This problem asks for the biaxial strain in the (001) plane that brings the density of BiSCl (Pnma) to 6.095 g/cm³, within 0.008 g/cm³. Each run is a PET-OMat-S+D3(BJ) calculation in UPET. Calculations can be carried out only at the following settings: -1.5, 0, +1.5 and +3 %.

The initial calculation at 0 % yields 6.055 g/cm³.
It is known that stretching a crystal usually lowers its density. As the value so far is too low, the next setting lies on the side this indicates, and the run at −1.5 % gives 6.089 g/cm³.
The target is thus met within the tolerance, and the search concludes after two runs.